One candidate at a time, PBE calculations in VASP give the maximum zone-centre phonon frequency without LO shift of 10 crystals that contain titanium, with the aim of reaching 427 cm⁻¹ within 20 cm⁻¹. Earlier calculations provide the volume per atom for every candidate, as listed in the table.

| candidate | volume per atom (Å³) |
|---|---|
| TiSi2 (fluorite) | 17.50 |
| Zr2HfTiSe8 (P-4m2) | 23.53 |
| TiO2 (fluorite) | 9.42 |
| TiPtSi (Pnma) | 14.98 |
| TiNbC2 (P4/mmm) | 10.76 |
| TiTa (Cmmm) | 17.67 |
| TiSi4C5 (I-4m2) | 11.04 |
| Mg4TiN4 (P-43m) | 12.63 |
| TiHgPt2 (Heusler) | 17.02 |
| HfTiO4 (Cmmm) | 11.68 |

Since earlier results for crystals that contain titanium show that those with a larger volume per atom mostly have a lower maximum zone-centre phonon frequency without LO shift, the volume per atom of each candidate offered a guide to where its maximum zone-centre phonon frequency without LO shift would lie.

The first result is that of TiO2: 561 cm⁻¹.

The result lies above the target. The next candidate therefore has a larger volume per atom: HfTiO4, at 11.68 Å³, which gives 777 cm⁻¹.

With HfTiO4, the result moved in the wrong direction, so the volume per atom does not fully determine the outcome. The search continues from here. With the value too high, a candidate with a larger volume per atom follows. TiTa, whose volume per atom is 17.67 Å³, gives 172 cm⁻¹.

A straight line through the last two results puts the target at a volume per atom of about 15.15 Å³. Of the candidates left, TiPtSi comes nearest (14.98 Å³), and it gives 433 cm⁻¹.

The search ends here, as this crystal is the one that was looked for.